Selecting one of the crystals with the cubic perovskite structure by its lattice parameter a

Which of 10 crystals with the cubic perovskite structure has a lattice parameter a of 4.0856 Å, within 0.0090 Å? The lattice parameter a is calculated for one candidate at a time with optB86b-vdW in VASP. Known values of mean atomic mass for all candidates:

<table>
<tr><th>candidate</th><th>mean atomic mass (u)</th></tr>
<tr><td>SrNbO3</td><td>46</td></tr>
<tr><td>SrSnO3</td><td>51</td></tr>
<tr><td>CsGaCl3</td><td>62</td></tr>
<tr><td>SrGeO3</td><td>42</td></tr>
<tr><td>YAlO3</td><td>33</td></tr>
<tr><td>TiGeO3</td><td>34</td></tr>
<tr><td>RbWO3</td><td>63</td></tr>
<tr><td>SrTiO3</td><td>37</td></tr>
<tr><td>KWO3</td><td>54</td></tr>
<tr><td>CaTiO3</td><td>27</td></tr>
</table>

Earlier calculations on crystals with the cubic perovskite structure show mean atomic masses and lattice parameters a rising mostly together: a higher mean atomic mass tends to come with a larger lattice parameter a. The search relies on this.

The first calculation, for SrGeO3, gives a lattice parameter a of 3.8468 Å.

The result lies below the target. A crystal with a higher mean atomic mass comes next, SrSnO3 (51 u), and gives 4.0834 Å.

This crystal is the one that was looked for, so the search ends after two runs.